Using SevenNet with SevenNet-0, we determined which share of O replaced by S brings the density of Ba3Sr3Pb2O2 (P-4m2) to 5.5 g/cm³, allowing a deviation of 0.1 g/cm³. Runs are available at 0, 25, 50 and 75 % and at no other settings.

At 75 %, the calculated value is 5.2 g/cm³. An undershoot at the very first run, which used the outermost setting, leaves a single direction open. Moving one step in that direction, to 50 %, gives 5.5 g/cm³. This meets the target within the tolerance, and the search is therefore complete.